Searching crystals that contain molybdenum for a target formation energy

Which of 10 crystals that contain molybdenum has a formation energy of -0.42 eV/atom, within 0.03 eV/atom? We calculated the formation energy with PET-MAD-S 1.6 in UPET 0.3.1, one candidate at a time. The known mean atomic mass of every candidate is listed below.

| candidate | mean atomic mass (u) |
|---|---|
| TiNbMo2Si4 (Pmm2) | 55.6 |
| W3Mo (Cmmm) | 161.9 |
| W3Mo2Si10 (C2/m) | 68.3 |
| HfVMoSi6 (P2) | 54.9 |
| W2Mo (Cmmm) | 154.5 |
| NbW2Mo3 (C2/m) | 124.7 |
| WMoN2 (P-6m2) | 77.0 |
| TaWMoP3 (P3m1) | 92.3 |
| VMoN2 (P3m1) | 43.7 |
| Ru3Mo5 (C2/m) | 97.9 |

Earlier results for crystals that contain molybdenum show that those with a higher mean atomic mass mostly have a higher formation energy. We used this to guide the choice.

We began with WMoN2, which gives -0.33 eV/atom. To lower the result, we chose W3Mo2Si10, whose mean atomic mass is lower (68.3 u). This gives -0.37 eV/atom. A linear estimate places the target near a mean atomic mass of 57.4 u. The closest remaining candidate is TiNbMo2Si4, with 55.6 u, which gives -0.30 eV/atom. The result for TiNbMo2Si4 moved away from the target, against the rule of thumb. The mean atomic mass is not all that counts. To lower the result, we chose VMoN2, whose mean atomic mass is lower (43.7 u). This gives -0.92 eV/atom. A straight line through the last two results puts the target at a mean atomic mass of about 53.3 u. Of the remaining candidates, HfVMoSi6 comes nearest (54.9 u). It gives -0.40 eV/atom. This is the crystal that was sought.